The question was at which pressure the density of SnSeS (P3m1) comes to 5.459 g/cm³, within 0.010 g/cm³. We answered it with PBE+D3(BJ) calculations in VASP. The calculations are limited to 0, 0.5, 1 and 1.5 GPa.

The starting point was 0 GPa, which gave 5.290 g/cm³. So far the result is too low. It is known that pressure raises the density. The search therefore moves to 0.5 GPa. There the value is 5.379 g/cm³. Drawing a straight line through the last two results gives about 0.95 GPa for the target. The closest setting available, 1 GPa, gave 5.457 g/cm³. This meets the tolerance. In total, the search required three runs.